Calculations with PBEsol in CP2K are used to find the biaxial strain in the (100) plane that brings the density of states near the Fermi level of NbMo (Cmmm) to 0.64 states/eV per atom, within 0.01 states/eV per atom. Calculations can be done at -1.5, 0, +1.5 and +3 % and at no other setting.

The search begins at 0 %, with a result of 0.61 states/eV per atom.

The value is too low. Since a single run does not show the direction, a second one follows at +1.5 % and gives 0.64 states/eV per atom. With this value the target of 0.64 states/eV per atom is met, and no further run is needed.